## Control of the mean nearest-neighbour distance of AlGaIn2AsP3 (Pmm2) by the pressure

To find where the mean nearest-neighbour distance of AlGaIn2AsP3 (Pmm2) equals 2.4352 Å within 0.0020 Å, we vary the pressure and calculate each setting with PBE in the unnamed plane-wave code. We compute this quantity only at 0, 1, 2 and 3 GPa.

At 0 GPa, the calculation yields 2.4594 Å.

Because pressure usually brings the atoms closer together and the present value is too high, we choose 1 GPa as the next setting. It gives 2.4472 Å.

A straight line through the last two runs reaches the target at about 2.0 GPa. The nearest available setting, 2 GPa, gives 2.4358 Å.

This result lies within the tolerance, and the search ends.